At which pressure does the volume per atom of Ge2SnTe3 (I4/mmm) reach 26.9 Å³, within 0.1 Å³? I answer this question with PBEsol calculations in the unnamed code. I can only run the calculation at the following settings: 0, 1.5, 3, 4.5 and 6 GPa.

I start with a run at 0 GPa and obtain 27.7 Å³. My result is too high at this point. Since pressure lowers the volume per atom, the next setting should be 1.5 GPa. It gives 26.9 Å³. This result lies within the tolerance of the target value, so no further run is needed.